The biaxial strain in the (0001) plane at which the density of YAgSn (P6_3mc) reaches 7.268 g/cm³, within 0.020 g/cm³, is sought. It is determined by calculations with r2SCAN in VASP. The available settings are restricted to 0, +1.2, +2.4 and +3.6 %.

The initial run is carried out at 0 % and gives 7.336 g/cm³.

A value that is too high has been obtained up to this point. Given that stretching a crystal usually lowers its density, the next run is made at +1.2 %. The result is 7.218 g/cm³.

No available setting gives a result within the tolerance. The target of 7.268 g/cm³ lies between the results for 0 % and +1.2 %, which are neighbouring settings, but neither result is close enough. The closest is obtained at +1.2 %, with 7.218 g/cm³. A straight line between the two results reaches the target at about +0.7 %.